Tuning the band gap of SiO2 (rutile) by biaxial strain in the (001) plane

For SiO2 (rutile), we look for the biaxial strain in the (001) plane that brings the band gap to 5.212 eV, allowing a tolerance of 0.030 eV. Each run is a calculation with PBE in GPAW. The calculations are limited to a fixed set of settings, namely -3.6, -2.4, -1.2 and 0 %, and no values in between are available.

The first run, at 0 %, gives 4.794 eV. The first run used a setting at one end of the available range, and its value came out too low. Only settings on one side remain, so the next run uses −2.4 %. It gives 5.192 eV. With this the target of 5.212 eV is reached within the tolerance, and the search ends after two runs.